The minimum direct gap of films that contain lead: a screening

Calculations with PBEsol in VASP, one candidate at a time, should find which of 11 films that contain lead has a minimum direct gap of 1.162 eV within 0.060 eV. Earlier calculations provide the following values of the mean nearest-neighbour distance for the candidates.

```
candidate          crystal structure    film  mean nearest-neighbour distance (Å)
CdPbTe2(11-20)                  R-3m   4.4 Å                               2.8331
Pb5Te3Se2(010)                  C2/m   9.5 Å                               3.0367
SnPb4Se3S2(11-20)               R-3m   8.5 Å                               2.7528
Pb3TeSe2(110)                   P2/m  11.4 Å                               2.9178
CdPbTeS(11-20)                   R3m   6.3 Å                               2.6612
Pb4TeSeS2(100)                  C2/m   7.0 Å                               2.7657
HgPbTeS(11-20)                   R3m   9.6 Å                               2.6498
Pb2TeSe(11-20)                  R-3m   4.5 Å                               2.8755
PbS(110)                   rock salt   8.3 Å                               2.7272
WPbO4(001)                    I4_1/a   6.0 Å                               1.9295
Pb2SeS(100)                   P4/nmm   4.2 Å                               2.7566
```

Earlier results for films that contain lead show that those with a larger mean nearest-neighbour distance mostly have a smaller minimum direct gap, and this guides the choice of the next candidate.

1. We begin with Pb3TeSe2(110) and obtain 0.430 eV.
2. This is too low, so the next candidate has a smaller mean nearest-neighbour distance: HgPbTeS(11-20), with 2.6498 Å. It gives 1.170 eV.

This crystal is therefore the one the search looks for.